**Which biaxial strain in the (0001) plane gives Zr2Hf2Se5S3 (P3m1) the wanted volume per atom**

The target was a volume per atom of 23.661 Å³ for Zr2Hf2Se5S3 (P3m1), within 0.050 Å³, reached by varying the biaxial strain in the (0001) plane. The calculations used PBE+D3(BJ) in GPAW. Runs were possible only at 0, +1, +2 and +3 %.

The search started at 0 %, which gave 23.276 Å³. The last value came out too low. As stretching a crystal usually gives it more volume, the appropriate side was clear, and +2 % produced 24.009 Å³.

The last two results, joined by a straight line, pointed to about +1.1 %. The nearest setting was +1 %, which gave 23.645 Å³. The result fell inside the tolerance, so no further runs were made. The search took three runs.

The table below records every run from this study in the order it was carried out.

```
strain (%),volume per atom (Å³)
0,23.276
2,24.009
1,23.645
```